One at a time, 11 crystals that contain lanthanum are calculated with PBE in VASP until one gives an effective electron mass of 0.683 mₑ within 0.040 mₑ.

For each candidate, the band gap from earlier calculations is shown below.

```
candidate           band gap (eV)
La2HgSnO6 (R-3)               1.5
LaMg2NbO6 (C2/m)              3.0
NaLaSn2O6 (C2/m)              2.3
La2LuTaO7 (Cmmm)              3.1
LaYZnO4 (I4mm)                0.7
La4ZnHgSe8 (I-4)              1.5
La2LuScO6 (P3m1)              3.5
LaScO3 (P-3m1)                3.0
LaNbPb2O6 (C2/m)              2.0
LaAgTeSe (P2_1/c)             0.7
LaLuSc2O6 (P4/mmm)            2.7
```

The choice of candidates relies on a trend from earlier results for crystals that contain lanthanum: a larger band gap mostly goes with a larger effective electron mass.

We begin with LaYZnO4, obtaining 0.587 mₑ. Since the value is too low, La2HgSnO6 is tried next, having a larger band gap of 1.5 eV. It yields 0.492 mₑ. For La2HgSnO6, the value departs from the target despite the guidance from band gap. Other factors evidently matter, and the search goes on. Next is LaNbPb2O6, whose band gap of 2.0 eV is larger. Its result is 0.363 mₑ. This departure for LaNbPb2O6 shows that band gap does not fully determine the outcome. We continue with the remaining candidates. A larger band gap is needed, and LaLuSc2O6 (2.7 eV) is calculated next, returning 0.677 mₑ. The result matches the target of 0.683 mₑ, so this crystal is the one sought.